Finding the biaxial strain in the (001) plane that gives ZnAl4SnO8 (C2/m) a chosen density

We look for the biaxial strain in the (001) plane that gives ZnAl4SnO8 (C2/m) a density of 4.74 g/cm³, within 0.01 g/cm³, using PBEsol calculations in VASP. The available runs cover -0.75, 0, +0.75 and +1.5 % and nothing in between.

We start at 0 % and obtain 4.71 g/cm³.

It is known that stretching a crystal usually lowers its density. With the current value too low, the search moves to -0.75 % and obtains 4.74 g/cm³. With the target reached within the tolerance, no further runs are needed. In total the search took two runs.